Our task is to find, among 8 crystals with the rock-salt structure, a crystal with a minimum direct gap of 1.892 eV, within 0.200 eV. Each candidate is calculated in turn with WC, using FLEUR. The crystal structures used here had been relaxed beforehand with r2SCAN.

As a guide, the following table gives the known mean atomic mass of each candidate.

```
candidate  mean atomic mass (u)
RbCl                         60
PbS                         120
BaO                          77
LiCl                         21
AlN                          20
KCl                          37
NaCl                         29
PbSe                        143
```

Within crystals with the rock-salt structure, earlier results show that a smaller minimum direct gap is mostly found together with a higher mean atomic mass, and we let this guide the choice.

We start with KCl, whose minimum direct gap comes out as 5.125 eV. This is too high, so a crystal with a higher mean atomic mass is chosen next: BaO, with a mean atomic mass of 77 u. It gives 1.947 eV. That falls within the tolerance, so the search ends here with this crystal after two runs.